Screening point defects in crystals that contain sulfur for a given change in volume per atom

We search 10 point defects in crystals that contain sulfur for a change in volume per atom of 2.909 %, within 0.200 %. Each candidate is calculated in turn with PBE+D3(BJ) in VASP 6.6.1.

The table below gives the distance to the site's neighbours of every candidate. These values come from earlier calculations.

| candidate | crystal structure | defect | mean distance to neighbours (Å) |
|---|---|---|---|
| Mo2TeSe2S | P3m1 | Sb-doped, +1.6% biaxial strain in the (0001) plane, cell of 24 atoms | 2.7824 |
| TiSnSeS3 | P3m1 | Ga-doped, cell of 24 atoms | 2.4650 |
| MoSeS | P-3m1 | Te-doped, cell of 24 atoms | 2.6958 |
| GaInS2 | P6_3mc | 12.5% Pb | 2.7549 |
| PtSnS4 | P-3m1 | I-doped, cell of 24 atoms | 2.7216 |
| HfTi4Se7S3 | P3m1 | 16.7% P | 2.4639 |
| W4SeS7 | Pm | 7.14% P | 2.4192 |
| TiMoTeS3 | P3m1 | 16.7% Sb | 2.8597 |
| NbSbS4 | P3m1 | Ti-doped, cell of 24 atoms | 2.4676 |
| WMoSe2S2 | P-6m2 | 12.5% As, +1.5% biaxial strain in the (0001) plane | 2.5419 |

In earlier results for point defects in crystals that contain sulfur, the distance to the site's neighbours and the change in volume per atom mostly rise together. A larger distance to the site's neighbours thus points to a larger change in volume per atom. This guides the choice.

1. For TiMoTeS3 with 16.7% Sb, the first candidate, the change in volume per atom is 3.182 %.
2. This lies above the target. We therefore try GaInS2 with 12.5% Pb, whose distance to the site's neighbours is smaller, at 2.7549 Å. Its result is 2.811 %.

This meets the target of 2.909 %, so the search ends here.